For C (diamond), the question is which share of C replaced by Si gives a density of 3.44 g/cm³, within 0.04 g/cm³. Calculations with MS2, run in GPAW 26.7.0, are used to answer it. Calculations are available only at the following settings: 0, 25, 50, 87.5 and 100 %.

A first calculation at 0 % yields 3.56 g/cm³.
The search began at one boundary of the settings, where the value proved too high. Moving to the only side left, it tries 25 % and finds 3.34 g/cm³.
For this case no setting is good enough. The target of 3.44 g/cm³ lies between the results for 0 % and 25 %, neighbours in the list of settings, and both miss it by more than the tolerance. 25 % comes closest, at 3.34 g/cm³, and a straight line through the two results meets the target at about 14 %.